Tuning the lattice parameter b of Na2GeO3 (Cmc2_1) by varying the pressure

Runs with PBEsol in GPAW 26.7.0 are to find the pressure at which the lattice parameter b of Na2GeO3 (Cmc2_1) is 6.22 Å, within 0.03 Å. Settings other than 0, 5, 10 and 15 GPa cannot be run.

Run 1, at 15 GPa, gives 5.84 Å.

The result so far is too low, and pressure usually shortens the lattice parameters. 5 GPa is therefore next and gives 6.14 Å.

By a linear estimate the target lies at about 2.3 GPa. Next run at 0 GPa, the nearest setting: 6.28 Å.

No match. The target of 6.22 Å sits between the results for the adjacent settings 0 GPa and 5 GPa, both outside tolerance. 0 GPa is closest with 6.28 Å. A straight line between the two results meets the target at roughly 2.1 GPa.